## Effective hole mass as a selection criterion for crystals that contain gallium

A crystal is sought among 15 crystals that contain gallium whose effective hole mass lies within 0.080 mₑ of 1.892 mₑ. The candidates are calculated in turn with WC, run in FLEUR. The crystal structures were relaxed beforehand with PBEsol.

The table below gives the minimum direct gap of every candidate, taken from earlier calculations.

| candidate | minimum direct gap (eV) |
|---|---|
| Ga2BP3 (P3m1) | 0.9 |
| Al2GaSbP2 (Imm2) | 0.7 |
| GaAlN2 (C2/m) | 2.3 |
| LuAlGa2O6 (R3) | 3.3 |
| ScGaInN3 (Imm2) | 1.4 |
| YScGaN3 (Imm2) | 1.6 |
| GaInO3 (R-3) | 1.8 |
| GaBPN (P3m1) | 0.4 |
| YGaN2 (R3m) | 1.4 |
| ScGa2InO6 (P-3m1) | 2.3 |
| GaN (zinc blende) | 1.7 |
| AlGa2AsP2 (I-4m2) | 1.3 |
| Sc2GaInO6 (P-3m1) | 2.1 |
| AlGa2SbP2 (I-4m2) | 0.5 |
| AlGa2BN4 (P-42m) | 2.9 |

The choice is guided by a trend seen in earlier results for crystals that contain gallium: where the minimum direct gap is larger, the effective hole mass is mostly larger.

1. First, AlGa2BN4 is calculated, with an effective hole mass of 0.612 mₑ.
2. Since the value falls short of the target, we turn to a crystal with a larger minimum direct gap, LuAlGa2O6 (3.3 eV). Its result is 1.940 mₑ.

This crystal is the one sought, and the search ends.